Our aim is to tune the biaxial strain in the (100) plane until the strain normal to the plane of MgZnH4O4 (P2/m) equals 1.1 % within 0.1 %, with every step computed using PBE+D3(BJ) in Quantum ESPRESSO 7.5. The calculations, however, can only be carried out at -2.4, -1.2, +1.2 and +2.4 %, and at no other settings.

We begin at +1.2 %, where the calculation yields -0.6 %. The result up to this point is too low. It is known that a crystal that is stretched in a plane usually gets thinner across it, so the setting has to be shifted accordingly, and with -2.4 % the calculation gives 1.2 %. With this result inside the tolerance, the search stops, having taken two runs in total.